For Ti3Mo2C2N3 (R3m), the aim is to find the pressure at which the volume per atom comes to 9.64 Å³ within 0.02 Å³. Calculations with PET-OMat-S, carried out in UPET, settle the matter. Runs are possible at no settings other than 0, 4, 8, 12 and 16 GPa, so the question can be answered only to within the spacing of this set.

The first run, at 0 GPa, gives 10.01 Å³. It is known that pressure lowers the volume per atom. With the current value too high, this fixes the side on which the search must continue, and the run with 8 GPa returned 9.74 Å³. A linear estimate from the last two results places the target at about 11.0 GPa, so the next run is made at 12 GPa, the closest setting available, and gives 9.63 Å³. That meets the target. The setting sought is 12 GPa, with a result of 9.63 Å³, found in three runs.